The question here is at which share of I replaced by Br the band gap of Cd2I3Cl (single layer) reaches 3.900 eV, within 0.070 eV. It is answered with PBE0@PBE calculations in GPAW. Structural relaxation was done separately, with r2SCAN, prior to the calculations reported here. For this question the available runs cover 0, 33.3, 50, 83.3 and 100 % only.

The search begins at 33.3 %, where the result is 4.213 eV. The result is above what is sought. To learn which way the setting should change, a second calculation is done at 0 %, which gives 3.947 eV. This result lies within the tolerance, and the search ends.